The task here is to find, among 17 crystals of space group I-42m, a crystal whose density is 7.106 g/cm³ within 0.100 g/cm³. Each candidate is calculated in turn with PBE in VASP.

For every candidate we already know the mean atomic mass, as given in the following table.

```
candidate   mean atomic mass (u)
YbCu2Te4                  115.79
CdHg3S4                   105.30
AlIn3Sb4                  107.31
Rb2Tl4HgSn                163.47
PtWSe4                    115.80
BeHg3Te4                  140.15
Al3InSb4                   85.35
B4Bi3P                     87.64
Al3InN4                    31.47
MgZn4O                     50.30
In4Bi3P                   139.65
Ga4SbN3                    55.33
ZrHfSe4                    97.60
Cu2ZnSnS4                  54.93
Be3Se4                     48.99
Cd3HgS4                    83.26
V3S                        46.22
```

We know from earlier results that, within crystals of space group I-42m, a higher mean atomic mass usually comes with a higher density, and we let this guide the choice. The search opens with Rb2Tl4HgSn, which gives 7.246 g/cm³. Too high. Following the rule of thumb, we move to a lower mean atomic mass and calculate BeHg3Te4 (140.15 u), which gives 7.141 g/cm³. This crystal therefore meets the target of 7.106 g/cm³ within the tolerance, and the search ends after two runs.